At which strain along [100] under uniaxial stress does Al3In3Ni4 (P2/m) have a density of 6.830 g/cm³, within 0.008 g/cm³? We answer this question with PBE calculations in GPAW. The calculations are possible at -2.4, -1.2, 0, +1.2 and +2.4 % and at no other setting.

We start at +1.2 % and obtain 6.788 g/cm³. The current value is too low, and stretching a crystal usually lowers its density. The next setting is therefore 0 %. It returns 6.828 g/cm³. The search stops here, with two runs in total, because this value matches 6.830 g/cm³ closely enough.